The goal is a uniaxial stress of 5.3 GPa for Co2PdPt (Cmmm), within 0.6 GPa. The setting varied is the strain along [001] under uniaxial stress. Calculations use PBE in VASP 6.6.1. Only the settings -2, -1, +1 and +2 % are available for runs.

At −2 %, the first run gives −6.8 GPa. The current value is too low. It is known that more stretching needs more tensile stress. The search therefore moves to −1 %, which gives −3.2 GPa. Fitting a straight line to the last two runs gives an estimate of +1.4 %. The run is made at +1 %, the nearest available setting. The result is 2.9 GPa. A linear estimate from the last two runs puts the target near +1.8 %. The closest setting that can be used is +2 %. It gives 5.3 GPa. The target of 5.3 GPa is reached within the tolerance. The search stops after four runs.